Setting the biaxial strain in the (0001) plane to match a wanted mean nearest-neighbour distance for ZnCdTe2 (P3m1)

Goal of this workflow: a mean nearest-neighbour distance of 2.7223 Å (within 0.0010 Å) for ZnCdTe2 (P3m1), reached by adjusting the biaxial strain in the (0001) plane. Each run is a PBE calculation in Quantum ESPRESSO 7.5. Calculations are possible at -2.4, -1.6, -0.8 and 0 %, and at no other settings.

We start at -2.4 % and get 2.7077 Å.

We know that stretching a crystal usually moves its atoms apart. With the current value too low, the workflow steps to -0.8 % and obtains 2.7222 Å. This is within the tolerance of the target, so the search stops here.